Task: find the share of Y replaced by In at which the band gap of YCuO2 (R-3m) reaches 2.1 eV, within 0.2 eV. Calculations with SOGGA in VASP 6.6.1 answer this. All structures had been relaxed with r2SCAN before these calculations. The available settings are limited to 0, 33.3, 66.7 and 100 %. No other values can be run.

Starting at 33.3 % gives 1.8 eV.

The value is below target. To find the direction, the next run is at 66.7 %: 1.0 eV.

Reversing direction to 0 % gives 2.6 eV.

Look at 0 % and 33.3 %. No other setting lies between them. The target of 2.1 eV falls between their results. But both results miss the tolerance. So the search ends with 33.3 % as the closest, at 1.8 eV. Drawing a straight line between the two results gives about 21 %.